Which of 8 crystals of space group R3 has a band gap of 3.071 eV, within 0.100 eV? We calculate the band gap with revTPSS in VASP 6.6.1, one candidate at a time. For the geometry, we used structures that had already been relaxed with PBEsol. Before starting, here is the mean atomic mass of every candidate:

| candidate | mean atomic mass (u) |
|---|---|
| NaLiTaNbO6 | 39.98 |
| Ge3Sn3N8 | 49.01 |
| Li2TaAsO6 | 36.57 |
| V2RuBiO6 | 50.79 |
| NiIr3Si4 | 93.46 |
| AlGaIn2S6 | 51.87 |
| LaSc2AlO6 | 35.18 |
| Si3Ge3N8 | 29.59 |

Among crystals of space group R3, earlier results show the band gap mostly falling as the mean atomic mass rises: a higher mean atomic mass usually means a smaller band gap. This guides the search. For Ge3Sn3N8, our first candidate, the calculation gives 0.720 eV. Too low. Next is Si3Ge3N8, whose mean atomic mass is lower, at 29.59 u. Its result is 3.131 eV. We are within the tolerance now, so the search stops here with this crystal after two runs.